**Searching films that contain silicon for a target minimum direct gap**

The question is which of the 11 films that contain silicon reaches a minimum direct gap of 0.547 eV within 0.100 eV. Each candidate gets its own calculation with PBEsol in VASP.

Earlier calculations give the mean nearest-neighbour distance for each candidate. They are listed below.

| candidate | crystal structure | film | mean nearest-neighbour distance (Å) |
|---|---|---|---|
| Mg2Si(111) | antifluorite | 14.6 Å | 2.71 |
| Si3Cl(111) | – | 9 Å, H-capped, Cl at the surface | 2.21 |
| Zr3Si3Br2N6F4(010) | – | 7 Å, Br at the surface | 1.82 |
| ZnSiBiAs(11-20) | R3m | 8.3 Å | 2.42 |
| MgSiN2(010) | Pna2_1 | 9.7 Å | 1.79 |
| MgSiAs2(11-20) | P3m1 | 4.0 Å | 2.34 |
| Cu2SiSeS2(010) | Imm2 | 16.5 Å | 2.19 |
| GaSiO3(10-10) | P-31m | 8.1 Å | 1.74 |
| Rb2SiF6(110) | Fm-3m | 5.9 Å | 1.96 |
| Si2Ge2AsN3O2(100) | – | 10 Å, As at the surface | 1.75 |
| Si5Se2O8(001) | – | 9 Å, Se at the surface | 1.68 |

In films that contain silicon, mean nearest-neighbour distance and minimum direct gap mostly move in opposite directions, according to earlier results. So a larger mean nearest-neighbour distance points to a smaller minimum direct gap. This guides the choice.

The first calculation, for GaSiO3(10-10), gives 3.055 eV. The result lies above the target. Next is Si3Cl(111), with a larger mean nearest-neighbour distance of 2.21 Å. It gives 1.446 eV. A straight line through the last two results puts the target at a mean nearest-neighbour distance of about 2.47 Å. Of the candidates left, ZnSiBiAs(11-20) is closest, at 2.42 Å. It gives 0.547 eV. This is the crystal sought. The search took three runs.